**How a crystal with a target minimum direct gap is picked out from crystals that contain lithium**

Here it is shown how one of 10 crystals that contain lithium can be found with a minimum direct gap within 0.100 eV of 3.336 eV. Each calculation is made with WC in SIESTA and covers a single candidate. Before these calculations, the crystal structures had been relaxed with PBEsol.

The following table lists the mean atomic mass of each candidate, which is already known.

| candidate | structure | mean atomic mass (u) |
|---|---|---|
| LiSiNO | Pca2_1 | 16.3 |
| LiNbO3 | R3c | 29.6 |
| LiTaO3 | R-3c | 47.2 |
| LiNbAlBiO6 | Pm | 43.2 |
| Li8SiO6 | P6_3cm | 12.0 |
| LiScNbBiO6 | Pm | 45.0 |
| LiIO3 | P6_3 | 36.4 |
| BaLiGaP2 | I-4m2 | 55.2 |
| Li16Ta2P8O | R-3 | 27.3 |
| SrLi2SiO4 | P3_121 | 24.2 |

The choice of candidates can be guided by earlier results for crystals that contain lithium. In those, the minimum direct gap was mostly smaller when the mean atomic mass was higher. The search is started with LiScNbBiO6. Its minimum direct gap comes out as 2.849 eV. This result is too low, so a crystal with a lower mean atomic mass is chosen next: LiNbAlBiO6, whose mean atomic mass is 43.2 u. It gives 2.776 eV. For LiNbAlBiO6, the result moved away from the target rather than towards it. It can be seen that mean atomic mass is not the only thing that matters. The search is therefore carried on. A lower mean atomic mass should bring the value up, so LiIO3 is chosen, with 36.4 u. Its result is 3.079 eV. From the last two results, a straight line suggests a mean atomic mass of about 30.6 u. The candidate closest to this is LiNbO3, with 29.6 u, and a value of 3.421 eV is found. With this crystal the target is reached, so no further candidates need to be calculated.